# Finding the shear strain between [110] and [001] that gives AlB3N4 (P-43m) a chosen minimum direct gap

The question here is at which shear strain between [110] and [001] the minimum direct gap of AlB3N4 (P-43m) comes within 0.01 eV of 3.53 eV. I answered it with PBE calculations in ABINIT. For the structures I relied on a prior relaxation with PBEsol. Only the settings 0, +1.12, +2.25 and +3.38 % are open to calculation here.

I started at 0 %, which gives 3.58 eV. My first run used a setting at one end of the range, and its value came out too high. That leaves only the settings on one side, so I ran +2.25 % next. It gives 3.46 eV. The linear estimate from the last two runs is about +0.9 %. I used +1.12 %, the nearest setting available, and it gives 3.52 eV. This is within the tolerance, so I ended the search here.